Finding the share of As replaced by Sb that gives GaAs (zinc blende) a chosen density

Let me now determine at which share of As replaced by Sb the density of GaAs (zinc blende) equals 5.16 g/cm³ to within 0.01 g/cm³. I calculate it with PBE, running Quantum ESPRESSO 7.5. My calculations are limited to the following settings: 0, 25, 50, 75 and 100 %.

To start, I take 0 % and get 5.06 g/cm³. Since the first run sat at the edge of the range and fell short, I can only move in one direction. I take 50 % and obtain 5.20 g/cm³.

From a straight line through the two latest points I estimate about 36 %. So I run at 25 %, the nearest setting available, and find 5.14 g/cm³. Between 25 % and 50 % there is no further setting to try, and the target 5.16 g/cm³ lies between their results. Neither result is within the tolerance. I take 25 % as the closest, giving 5.14 g/cm³, and estimate by a straight line that 33 % would hit the target.

All the runs I went through are set out below in the order in which they were done.

```
share replaced (%)	density (g/cm³)
0	5.06
50	5.20
25	5.14
```